We have 10 crystals of space group P-4m2 that contain selenium. We want one whose lattice parameter a is 4.063 Å, give or take 0.020 Å. Candidates are calculated one by one with rev-vdW-DF2 in CP2K 2026.2. For each candidate we already have the mean atomic mass:

```
candidate	mean atomic mass (u)
Zn2TeSe	84.3
Cd2SeS	84.0
Hg2SeS	128.1
Zn2SeS	60.4
Hg2TeSe	151.9
Ga3AuAs2Se2	89.2
Ga3CuAs2Se2	72.6
ZnCdSe2	83.9
Cd2TeSe	107.8
Pb2TeSe	155.2
```

In crystals of space group P-4m2 that contain selenium, mean atomic mass and lattice parameter a mostly move together. Those with a higher mean atomic mass tend to have a larger lattice parameter a. We choose with this in mind.

Zn2TeSe comes first. Its lattice parameter a is 4.227 Å. The result is above the target. We move to Ga3CuAs2Se2, with a lower mean atomic mass of 72.6 u. Its result is 4.044 Å. Ga3CuAs2Se2 gives 4.044 Å, which meets the target of 4.063 Å. That took two runs.